This section shows how to search a set of 12 crystals of space group Cm for an estimated Vickers hardness of 7.87 GPa, within 0.50 GPa. The estimated Vickers hardness of each candidate is calculated in turn with PBEsol in the unnamed plane-wave code. Earlier calculations have already given the bulk modulus of every candidate. These values are collected in the following table.

```
candidate,bulk modulus (GPa)
Si8SnC3,126.67
Al5Ga3Sb4As4,55.45
AlGaIn2Sb3As,50.00
B6AsN5,295.71
Al4AsP3,83.11
AlGa3PN3,147.81
Ga5AsP4,81.67
Al3GaIn2P6,79.27
AlB5As2P4,137.60
Al4SbAs2P,69.30
AlGa5As2P4,79.87
B3SbAsP,135.22
```

Among crystals of space group Cm, a higher bulk modulus has mostly gone together with a higher estimated Vickers hardness in earlier results. This helps us decide which candidate to try next.

We begin with Al3GaIn2P6. Its estimated Vickers hardness comes out as 6.25 GPa. The result lies below the target. We therefore turn to Ga5AsP4, which has a higher bulk modulus of 81.67 GPa, and obtain 7.70 GPa. Its value matches the target of 7.87 GPa within the tolerance, so this crystal is the one we sought.